**Search over strain along [100] under uniaxial stress for a chosen volume per atom of ZnSiN2 (Pna2_1)**

Calculations with optB88-vdW in SIESTA 5.4.2 are used to find the strain along [100] under uniaxial stress at which ZnSiN2 (Pna2_1) has a volume per atom of 10.607 Å³, within 0.004 Å³. The set of permitted settings is limited to 0, +0.5, +1 and +1.5 %.

The search starts at +1.5 %, where the result is 10.633 Å³. It is known that stretching a crystal usually gives it more volume. As the value so far is too high, +1 % is the appropriate next setting. It yields 10.605 Å³. This value is close enough to the target, and the search stops here.